We want to find the biaxial strain in the (0001) plane at which MgAl2C2 (P-3m1) has a density of 2.812 g/cm³, give or take 0.008 g/cm³. To do so, we run calculations with PBE in ABINIT 10.8.3. The calculations can only be carried out at a fixed set of settings, namely -1.2, 0, +1.2 and +2.4 %.

A first calculation at -1.2 % yields 2.977 g/cm³.

It is known that stretching a crystal usually lowers its density. Because the result obtained so far is too high, the next run uses +1.2 %, and it yields 2.867 g/cm³.

Drawing a straight line through the two most recent results points to about +2.4 %. We take the closest setting, +2.4 %, and get 2.814 g/cm³.

This is close enough to the target of 2.812 g/cm³, so the search stops after three runs.